# Search among crystals that contain tin for a given formation energy

Target: a formation energy of -0.5497 eV/atom ± 0.0300 eV/atom. Candidates: 10 crystals that contain tin. Method: PBE+D3(BJ), VASP, one candidate per run.

The table below lists the volume per atom of each candidate, taken from earlier calculations.

```
candidate,volume per atom (Å³)
NbVSn2Se8 (P2/m),23.02
Mo3SnS8 (Pmm2),18.53
Mg2SnPbO4 (I4mm),17.22
ZnSnSe2 (R3m),26.88
ZrPtSn2Se8 (P2/m),24.51
W3SnS8 (P-6m2),18.43
NbSnS4 (C2/m),21.00
Ge2SnPb3P6 (P31m),27.85
AuSn3 (Fm-3m),23.94
Nb3SnS8 (R3m),19.56
```

For crystals that contain tin, previous results show that the formation energy is mostly higher where the volume per atom is larger. The next candidate is chosen with this in mind. The first candidate is Mg2SnPbO4, and its formation energy comes out at -1.7529 eV/atom. The result falls short of the target. The next candidate therefore has a larger volume per atom: ZrPtSn2Se8 (24.51 Å³), which gives -0.5522 eV/atom. This is the crystal that was sought, and the search ends.